Which of 9 films that contain oxygen has a band gap of 3.51 eV, within 0.10 eV? To answer this, the band gap is calculated for one candidate at a time with r2SCAN in the unnamed plane-wave code. Values of the mean nearest-neighbour distance for all candidates, obtained in earlier calculations, are collected in the table below.

```
candidate          crystal structure                    film  mean nearest-neighbour distance (Å)
GaInO3(001)                     C2/m                  17.7 Å                               1.8916
Zr2Ge4SO11(10-11)                  –  12 Å, S at the surface                               1.8907
SrTiO3(100)                   I4/mcm                   5.6 Å                               1.9603
Ca2PtO4(100)                    Pbam                  14.3 Å                               2.1009
ZrTi2N2O(110)                   I4mm                  10.9 Å                               2.1033
SiGeN2O(100)                    P2_1                   9.5 Å                               1.6742
Mg4ZnO5(010)                    Immm                   6.3 Å                               2.0945
Ti3S2O(10-10)                      –   8 Å, O at the surface                               2.2914
Cd2SiO4(010)                    Pbam                   9.7 Å                               1.9050
```

In earlier results for films that contain oxygen, a smaller band gap was mostly found where the mean nearest-neighbour distance was larger. This relation, limited to films that contain oxygen, is used to select candidates.

1. The search starts with Zr2Ge4SO11(10-11), which gives 2.93 eV.
2. That falls short, so the next candidate is SiGeN2O(100), with a smaller mean nearest-neighbour distance of 1.6742 Å. The calculation gives 3.49 eV.

This is the crystal sought, as its value is close enough to 3.51 eV.